The question here is at which pressure the band gap of LiBr (rock salt) reaches 7.275 eV, within 0.010 eV. We answer it with G0W0@PBE calculations in ABINIT. The crystal structures used here had been relaxed beforehand with r2SCAN. The calculations are restricted to the following settings: 0, 0.5, 1 and 1.5 GPa.

The first run, at 0 GPa, gives 7.169 eV. The starting setting was at one end of the range, and the value it produced is too low. This leaves only settings on one side to try. We therefore continue with 1 GPa, which yields 7.306 eV. Since the results at 0 GPa and 1 GPa bracket the target, we try 0.5 GPa, which lies in between, and obtain 7.240 eV. No setting among those available is within the tolerance. The results for the neighbouring settings 0.5 GPa and 1 GPa enclose the target of 7.275 eV, and the nearer one is 1 GPa with 7.306 eV. If the result varies linearly between them, the target corresponds to about 0.77 GPa.